**Searching crystals that contain phosphorus for a wanted density**

Our task is to find, among 12 crystals that contain phosphorus, a crystal whose density is 8.0 g/cm³, within 0.3 g/cm³. We use LDA in VASP and calculate one candidate after another.

The mean atomic mass is already known for every candidate. Here it is:

```
candidate           mean atomic mass (u)
K4CdP2 (R-3m)                         47
Al3Ga5As5P3 (P3m1)                    56
CeRuPO (P4/nmm)                       72
Ga5PbP4 (R3m)                         68
Al2AsP (R-3m)                         40
TaWMoP3 (Amm2)                        92
AlGaPN (P3m1)                         35
NaAg2PS4 (I-4)                        50
NaCdP (P6_3mc)                        55
Al3SbP2 (P3m1)                        44
TaReWAsP2 (Cm)                       115
GaIn2P3 (I-4m2)                       65
```

To choose well, we use what earlier results show for crystals that contain phosphorus, namely that a higher mean atomic mass mostly comes with a higher density.

The first candidate is Al3SbP2, which gives 3.2 g/cm³. Since the result is too low, the next candidate should have a higher mean atomic mass. We take CeRuPO (72 u) and get 7.9 g/cm³. So this is the crystal we were looking for, and the search stops here after two runs.